### Finding the pressure that gives TiCu (P4/nmm) a chosen density

In this search, the setting that changes is the pressure, and the goal is a density of 6.27 g/cm³ for TiCu (P4/nmm), within 0.02 g/cm³. All runs use EAM in LAMMPS. Only the following settings can be computed: 0, 1.5, 3 and 6 GPa.

A first calculation at 3 GPa yields 6.40 g/cm³. The value so far is too high. Since pressure raises the density, the next setting to try is 1.5 GPa, on the side this points to. It gives 6.32 g/cm³. Drawing a straight line through the two most recent results points to about 0.6 GPa. We take the closest setting, 0 GPa, and get 6.23 g/cm³. Two adjacent settings, 0 GPa and 1.5 GPa, produce results on opposite sides of 6.27 g/cm³, but both are too far from it to count. The search therefore finds no suitable setting. The closest result belongs to 0 GPa, at 6.23 g/cm³, and linear interpolation between the two puts the target near 0.7 GPa.